At which pressure does the change in volume per atom of Zr2HfO6 (I4/mmm) reach -1.7 %, within 0.1 %? Calculations with vdW-DF-cx in SIESTA 5.4.2 answer this. Calculations are available only at the following settings: 1.5, 3, 4.5 and 6 GPa.

Our starting point is 1.5 GPa, which gives -0.6 %. Since the first run already sat at one end of the range of settings and its value was too high, the remaining candidates all lie on one side of it. Of these, 3 GPa comes next, and it gives -1.1 %.

A straight line through the last two runs reaches the target at about 4.8 GPa. The nearest available setting is 4.5 GPa, which gives -1.7 %. With this, the target of -1.7 % is met within the tolerance, and the search is complete.